# Search for the biaxial strain in the (0001) plane that gives Si5Ge9 (R3m) a target volume per atom

The question is at which biaxial strain in the (0001) plane the volume per atom of Si5Ge9 (R3m) reaches 21.11 Å³, within 0.05 Å³. Calculations with Tersoff in LAMMPS answer it. Calculations can be performed at -1.6, -0.8, 0, +0.8 and +1.6 % and at no other setting.

The search starts at 0 %. The result is 21.65 Å³.

The current value is too high. It is known that stretching a crystal usually gives it more volume. The next setting is chosen on that basis. The run uses -0.8 %. It gives 21.38 Å³.

By a straight line through the last two points, the target lies near -1.60 %. -1.6 % is the nearest setting available. It yields 21.12 Å³.

The condition is fulfilled. No further runs are needed.

The table that follows records each run of the procedure above in its order of execution.

| strain (%) | volume per atom (Å³) |
|---|---|
| 0 | 21.65 |
| -0.8 | 21.38 |
| -1.6 | 21.12 |